Which of these 11 crystals that contain zirconium has an effective electron mass of 0.630 mₑ, within 0.010 mₑ? I answered this with r2SCAN calculations in VASP, one candidate after another. The crystal structures were relaxed beforehand with LDA, not with the method used here. For reference, here is the band gap of every candidate from earlier calculations.

```json
[
  {"candidate": "Ca2ZrSnO6", "structure": "P4/mmm", "band gap (eV)": 4.55},
  {"candidate": "ZrTiCd2S2O4", "structure": "I4mm", "band gap (eV)": 1.29},
  {"candidate": "ZrGeO4", "structure": "Pmmn", "band gap (eV)": 1.88},
  {"candidate": "ZrSnPb2O6", "structure": "P4mm", "band gap (eV)": 2.82},
  {"candidate": "ZrHf2Si2SnO12", "structure": "C2", "band gap (eV)": 4.49},
  {"candidate": "ZrSnPb2O6", "structure": "R3m", "band gap (eV)": 3.50},
  {"candidate": "BaZr2PbO6", "structure": "Cm", "band gap (eV)": 4.03},
  {"candidate": "BaZr2PbO6", "structure": "Pmm2", "band gap (eV)": 4.03},
  {"candidate": "ZrGe2SnO6", "structure": "P4/mmm", "band gap (eV)": 1.96},
  {"candidate": "Zr3HfO8", "structure": "C222", "band gap (eV)": 4.65},
  {"candidate": "BaZr2PbO6", "structure": "Cmmm", "band gap (eV)": 3.62}
]
```

For crystals that contain zirconium, earlier results suggest that the effective electron mass is mostly larger when the band gap is larger. I pick the next candidate with this in mind.

I start with ZrTiCd2S2O4, which gives 0.377 mₑ. That is too low, so I take a crystal with a larger band gap: ZrSnPb2O6 (P4mm), with 2.82 eV. It gives 0.345 mₑ. Against the rule of thumb, ZrSnPb2O6 (P4mm) takes the value further from the target. So the band gap is not the only factor, and the search continues. To bring the value up I go to a larger band gap: Zr3HfO8 at 4.65 eV gives 0.635 mₑ. So this is the one, found after three runs.